We want the biaxial strain in the (001) plane at which GeS2 (Ibam) has an in-plane stress of 0.554 GPa, to within 0.080 GPa. The runs use rVV10 in the unnamed code. The available settings are -2.4, -1.2, +1.2 and +2.4 %. There are no runs at any other setting.

The first calculation, at -1.2 %, yields -0.428 GPa. Current value: too low. The physics says that more stretching needs more tensile stress, so the next setting is +1.2 %, and it yields 0.307 GPa. Draw a straight line through the last two points: it hits the target near +2.0 %. We take +2.4 %, the closest setting, and get 0.558 GPa. This lies within the tolerance of the target, and the search is done.